Selecting from crystals that contain titanium by formation energy

Exercise: search 12 crystals that contain titanium for a formation energy of -2.4384 eV/atom. The tolerance is 0.1000 eV/atom. We calculate one candidate at a time with PBE in GPAW.

The mean atomic mass of each candidate is already known. It is listed below.

<table>
<tr><th>candidate</th><th>structure</th><th>mean atomic mass (u)</th></tr>
<tr><td>BaTi2SnO6</td><td>P4mm</td><td>44.8</td></tr>
<tr><td>HfTiSi2</td><td>Cmmm</td><td>70.6</td></tr>
<tr><td>Ba2TiRuO6</td><td>P4/mmm</td><td>52.0</td></tr>
<tr><td>HfTiV2O8</td><td>Pm</td><td>38.0</td></tr>
<tr><td>Ba3HfTi2O9</td><td>Pmm2</td><td>55.3</td></tr>
<tr><td>TiCrN2</td><td>P6_3/mmc</td><td>32.0</td></tr>
<tr><td>Zr2HfTiSi4</td><td>Pm</td><td>65.1</td></tr>
<tr><td>TiVMoN3</td><td>P3m1</td><td>39.5</td></tr>
<tr><td>PbTiO3</td><td>P4mm</td><td>60.6</td></tr>
<tr><td>Ti2TaNbCo8</td><td>P3m1</td><td>70.1</td></tr>
<tr><td>Zr2TiTaSi4</td><td>Pm</td><td>65.5</td></tr>
<tr><td>Ti5Nb</td><td>Pmmm</td><td>55.4</td></tr>
</table>

For crystals that contain titanium, earlier results link the mean atomic mass to the formation energy. A higher mean atomic mass mostly comes with a higher formation energy. The search follows this trend.

The first candidate is Zr2TiTaSi4. Its formation energy comes out as -0.7678 eV/atom. The last result lies above the target. We pick BaTi2SnO6, since its mean atomic mass of 44.8 u is lower. Its result is -2.6354 eV/atom. That value is too low. A higher mean atomic mass should help, so we try Ba2TiRuO6 (52.0 u). The result is -2.4006 eV/atom. The result agrees with the target -2.4384 eV/atom within the tolerance. The search ends with this crystal after three runs.